At which biaxial strain in the (001) plane does the volume per atom of Si2SnO6 (C222) come to 16.91 Å³, within 0.02 Å³? Calculations with PET-OMat-S, run in UPET 0.3.1, are used to answer this. Calculations are possible at 0, +1.5, +3 and +4.5 % and at no other setting.

First, +3 % is tried, giving 16.79 Å³. So far the result is too low. It is known that stretching a crystal usually gives it more volume. The next setting was therefore +4.5 %, which gave 16.90 Å³. The target is met at +4.5 %, with 16.90 Å³, after two runs.